**Search among films with (10-10) faces for a given surface energy**

Aim: to find which of 10 films with (10-10) faces has a surface energy of 3.1 J/m², within 0.1 J/m². The surface energy is calculated with r2SCAN in VASP 6.6.1, one candidate at a time. The candidates and their mean nearest-neighbour distance, as obtained in earlier calculations, are set out below.

| candidate | crystal structure | film | mean nearest-neighbour distance (Å) |
|---|---|---|---|
| GaAs(10-10) | wurtzite | 6.9 Å | 2.402 |
| HfTi2CN2(10-10) | P-3m1 | 5.4 Å | 1.966 |
| Mg4PBr5(10-10) | P-62m | 6.8 Å | 2.529 |
| Ga6SbAs5(10-10) | P31m | 12.1 Å | 2.448 |
| YMgTl(10-10) | P-62m | 19.4 Å | 3.010 |
| ZnTe(10-10) | P6_3mc | 3.7 Å | 2.569 |
| HfTiN2(10-10) | P-3m1 | 8.9 Å | 2.059 |
| Na3P(10-10) | P6_3/mmc | 4.3 Å | 2.641 |
| InN(10-10) | wurtzite | 6.2 Å | 2.072 |
| Mg3Zn2CdTe6(10-10) | P31m | 6.7 Å | 2.658 |

Within films with (10-10) faces, the mean nearest-neighbour distance and the surface energy have so far tended to move in opposite directions, those with a larger mean nearest-neighbour distance mostly having a lower surface energy. This informs the selection.

The search starts with ZnTe(10-10), which gives 0.3 J/m². Too low. Moving to a smaller mean nearest-neighbour distance, the search takes HfTiN2(10-10), whose mean nearest-neighbour distance is 2.059 Å, and obtains 2.6 J/m². This is too low, so a crystal with a smaller mean nearest-neighbour distance is taken next: HfTi2CN2(10-10), with 1.966 Å. It gives 3.1 J/m². That identifies the crystal in question, and the search stops here.